Screening crystals that contain aluminium for a wanted band gap

The question is which of 13 crystals that contain aluminium has a band gap of 5.52 eV, within 0.20 eV. The band gap is calculated for one candidate at a time with LAK in VASP. For the structures themselves, a relaxation with PBE was done first, and these calculations start from it. Each candidate's mean atomic mass is known beforehand and shown below.

| candidate | structure | mean atomic mass (u) |
|---|---|---|
| AlIn5N6 | P31m | 57 |
| Al2SbP | R3m | 52 |
| AlIn3N4 | Pmm2 | 53 |
| Al3GaO6 | R3 | 25 |
| TaAlO4 | C2/m | 45 |
| ScAlInN3 | Imm2 | 38 |
| La2AlAgAu4 | R-3m | 150 |
| Al3CuIr | P3m1 | 67 |
| Al3GaSb2P2 | R3m | 57 |
| AlSbO4 | P3_121 | 35 |
| TiAlCoAg | P4mm | 60 |
| MgMn6Al2GaAs3 | P-6m2 | 54 |
| CaLiAlP2 | Pmmm | 27 |

Earlier results show that, for crystals that contain aluminium, those with a higher mean atomic mass mostly have a smaller band gap. The choice of candidates follows this. For the first calculation I took TaAlO4. The result is 4.77 eV. Since the result is too low, I moved to a crystal with a lower mean atomic mass, namely AlSbO4 (35 u), which gives 3.30 eV. AlSbO4 does not follow the rule of thumb: its result is further from the target. So other factors besides the mean atomic mass play a role. Since the result is too low, I moved to a crystal with a lower mean atomic mass, namely Al3GaO6 (25 u), which gives 5.64 eV. With this result the crystal counts as a match for 5.52 eV, and no further candidates need to be checked.